Problem: for Zr4HfV2N7 (Cm), which biaxial strain in the (001) plane brings the strain normal to the plane to -1.17 % within 0.10 %? Each trial is a PBEsol calculation in VASP 6.6.1. Runs are possible only at -2, -1, +1 and +2 %.

Start at +1 %: the result is -0.62 %.

So far the result is too high, and a crystal that is stretched in a plane usually gets thinner across it. This points to +2 %, which gives -1.21 %. This lies within the tolerance, so the search ends after two runs.